Which of 11 films that contain gallium has an ionisation energy of 5.62 eV, within 0.04 eV? We calculated the ionisation energy with PBEsol in SIESTA 5.4.2, one candidate at a time. The crystal structures had previously been relaxed with PBE. The following table gives the band gap of the candidates, taken from earlier calculations.

| candidate | crystal structure | film | band gap (eV) |
|---|---|---|---|
| MgScGaO4(11-20) | R3m | 8.3 Å | 3.1 |
| Al2GaIn2P5(010) | Cm | 4.0 Å | 2.0 |
| GaAs(110) | zinc blende | 4.1 Å | 1.6 |
| Al3Ga2As5(11-20) | R3m | 6.1 Å | 0.3 |
| AlGa2Sb3(11-20) | P3m1 | 4.4 Å | 1.2 |
| Ga3InAs4(010) | Cm | 10.4 Å | 1.0 |
| ScGaN2(11-20) | P3m1 | 10.2 Å | 1.9 |
| AlGa4SbAs4(100) | Imm2 | 8.3 Å | 0.8 |
| GaInP2(11-20) | P3m1 | 4.0 Å | 1.9 |
| Ga3AlN4(11-20) | P3m1 | 8.0 Å | 1.8 |
| Ga2In3AsP4(11-20) | R3m | 8.2 Å | 1.3 |

Earlier results for films that contain gallium show that those with a larger band gap mostly have a higher ionisation energy. This trend was used to guide the choice among the candidates.

For AlGa4SbAs4(100), the first candidate, the calculation yields 4.74 eV. With the value below the target, the search moved to Al2GaIn2P5(010), a crystal with a larger band gap (2.0 eV), which gives 5.64 eV. With the tolerance met, this crystal is identified as the one sought.